We searched for the strain along [001] under uniaxial stress that brings the band gap of SiGe3Sn2N8 (Cm) to 0.90 eV within 0.02 eV, using PW91 in SIESTA 5.4.2. All crystal structures had been relaxed with PBEsol before these calculations. The calculations are limited to -2.4, -1.2, 0, +1.2 and +2.4 %.

The first run, at 0 %, gives 1.12 eV. That is too high, and one run does not show which way to go, so a second run follows at −2.4 %. It gives 1.24 eV.

The step went astray. At +1.2 %, on the other side, the result is 1.02 eV. A linear estimate from the last two runs puts the target at about +3.2 %, so we run the closest setting, +2.4 %, and get 0.90 eV. The target, 0.90 eV, is met within tolerance, and the search ends.